### Target elastic constant C11 across crystals of space group R-3m that contain silicon

This search looks for an elastic constant C11 of 226.24 GPa, within 4.00 GPa, among 8 crystals of space group R-3m that contain silicon, calculating one candidate at a time with r2SCAN in the unnamed code. From earlier calculations, the candidates have the following formation energies:

```
candidate   formation energy (eV/atom)
CoNi2IrSi8                     -0.4247
ZrNbSi2                        -0.5017
SrSi2                          -0.3722
ZrMoSi2                        -0.2505
TiTaSi2                        -0.2793
ZrTaSi2                        -0.4198
HfNbSi2                        -0.4178
SiSn                            0.2521
```

Earlier results for crystals of space group R-3m that contain silicon show that a higher formation energy mostly goes with a lower elastic constant C11. This guides the choice.

Candidate one is CoNi2IrSi8, at 284.23 GPa. Above the target. Next is TiTaSi2, whose formation energy is higher at -0.2793 eV/atom, giving 210.54 GPa. Too low, so the search moves to a lower formation energy and takes SrSi2 (-0.3722 eV/atom), which yields 124.10 GPa. Against the rule of thumb, SrSi2 lands further from the target. The formation energy alone does not decide the outcome, and the search continues. A lower formation energy should raise the result, so ZrTaSi2 (-0.4198 eV/atom) follows and gives 223.49 GPa. This crystal fits the target, and no further candidates are needed.